Which of the 13 films that contain magnesium has a band gap of 3.632 eV, within 0.100 eV? We calculate the band gap of one candidate after another with PBE in the unnamed code.

The following table gives the mean nearest-neighbour distance of every candidate, as found in earlier calculations.

```
candidate          crystal structure                     film  mean nearest-neighbour distance (Å)
Mg2Hg2SeS3(11-20)                R3m                    6.3 Å                                2.455
MgZn4S5(11-20)                   R3m                    5.8 Å                                2.306
MgIn3Cd2(10-10)                    –  10 Å, Cd at the surface                                3.076
MgGeO3(0001)                     R-3                    9.3 Å                                1.915
Mg2ZnHgO4(010)                  Amm2                   15.9 Å                                1.995
La6MgIn(010)                      Cm                    3.8 Å                                3.320
K2MgMnF6(110)                   C2/m                   12.4 Å                                2.132
Mg2Cu3Au(001)                      –  13 Å, Mg at the surface                                2.603
Mg2ZnO3(010)                    Immm                    4.3 Å                                2.122
MgPb(10-10)                     R-3m                    9.3 Å                                3.047
MgTe(10-10)                NiAs type                   11.0 Å                                2.943
MgZn2CdO4(110)                  Amm2                    7.7 Å                                1.939
Mg2ZnCdO4(010)                    Cm                    5.1 Å                                1.954
```

Since earlier results for films that contain magnesium show that a larger mean nearest-neighbour distance mostly comes with a smaller band gap, we choose the next candidate with this in mind.

The first candidate is La6MgIn(010), whose band gap comes out at 0.000 eV.

Since the result is below the target, we turn to a crystal with a smaller mean nearest-neighbour distance, namely MgGeO3(0001) (1.915 Å). It gives 3.652 eV.

The search is thus finished after two runs, since this crystal is the one we set out to find.